At what biaxial strain in its plane does the mean nearest-neighbour distance of ZrSnSe4 (single layer) reach 2.675 Å, to within 0.001 Å? We answer this with PBEsol calculations in VASP. Since calculations could be done at -1.6, -0.8, 0, +0.8 and +1.6 % only, the question must be answered among these values.

The first run, at +1.6 %, gives 2.694 Å. The value so far is too high. Since stretching a crystal usually moves its atoms apart, the next setting to try is 0 %, which gives 2.684 Å. A straight line through the last two runs reaches the target at about -1.44 %. The nearest available setting is -1.6 %, which gives 2.675 Å. This is within the tolerance, so the search ends here.